**Finding a crystal with a target minimum optical phonon frequency among crystals of the WC type**

Among 8 crystals of the WC type, we look for a minimum optical phonon frequency of 108.9 cm⁻¹ within 20.0 cm⁻¹, calculating one candidate after another with r2SCAN in VASP 6.6.1.

Below is the mean nearest-neighbour distance of each candidate, as obtained in earlier calculations.

| candidate | mean nearest-neighbour distance (Å) |
|---|---|
| VN | 2.0579 |
| HfTe | 2.8929 |
| MgZr | 3.0452 |
| HfSe | 2.7117 |
| TaC | 2.2700 |
| WC | 2.1972 |
| ZrAl | 3.0301 |
| HfS | 2.5999 |

The choice is guided by earlier results for crystals of the WC type: where the mean nearest-neighbour distance is larger, the minimum optical phonon frequency is mostly lower. The first result, for HfS, is 301.5 cm⁻¹. Since the value is above the target, we turn to ZrAl, with a larger mean nearest-neighbour distance of 3.0301 Å. It returns 156.7 cm⁻¹. The result exceeds the target. We move to a larger mean nearest-neighbour distance and take MgZr (3.0452 Å), which yields 111.1 cm⁻¹. That meets the target of 108.9 cm⁻¹ within the tolerance. The search ends here, after three runs.